This search looked among 13 crystals of space group R3 for one with a band gap of 0.45 eV, within 0.10 eV, calculating one candidate after another with PBEsol in the unnamed code.

For each candidate the mean nearest-neighbour distance was known from earlier calculations, as listed in the following table.

```
candidate,mean nearest-neighbour distance (Å)
SrSiAs,2.68
ScGa2InO6,1.98
Mg2HfSiO6,1.88
TiNiBi2Te6,2.75
Co3PtSi4,2.34
NaHf2BiO6,2.11
SrGeSb,2.84
Si13C,2.19
HfZn2SiO6,1.86
La2GaInO6,2.10
Al7As6P,2.43
Fe3TeO6,1.98
LiTa2AgSe6,2.48
```

The candidates were ordered using earlier results for crystals of space group R3: in those, a larger mean nearest-neighbour distance mostly meant a smaller band gap.

1. First, TiNiBi2Te6 was calculated: 0.00 eV.
2. Too low, so the search moved to a smaller mean nearest-neighbour distance, choosing LiTa2AgSe6 at 2.48 Å. It gave 0.47 eV.

The crystal sought had been found, after two runs.